The aim is to find, among 9 crystals that contain tellurium, a crystal whose mean nearest-neighbour distance is within 0.020 Å of 2.806 Å. Each candidate is calculated in turn with optB88-vdW in VASP 6.6.1. Each candidate's mean atomic mass, already known, is listed in the table.

```
candidate          mean atomic mass (u)
Pb2TeS (R-3m)                    143.51
GeTe (R3m)                       100.11
GaTe (Cm)                         98.66
ZrTe (WC type)                   109.41
Mg2Hg2TeSe2S (Pm)                 95.92
MgTe (P4_2/mnm)                   75.95
Sn2TeSe (R-3m)                   111.00
RuTe2 (Pa-3)                     118.76
AlSiTe (R-3m)                     60.89
```

The choice uses the trend found earlier for crystals that contain tellurium: a higher mean atomic mass mostly comes with a larger mean nearest-neighbour distance.

1. The search begins with Mg2Hg2TeSe2S, with a mean nearest-neighbour distance of 2.595 Å.
2. Too low. The next candidate has a higher mean atomic mass: RuTe2, at 118.76 u, gives 2.685 Å.
3. Being too low, the result calls for a higher mean atomic mass. Pb2TeS, with 143.51 u, gives 3.084 Å.

After three runs, the search (target: 2.806 Å) ended without a match. The results and the guiding rule point to a mean atomic mass between 118.76 u and 143.51 u, yet no remaining candidate lies in that interval. The closest result was 2.685 Å, for RuTe2.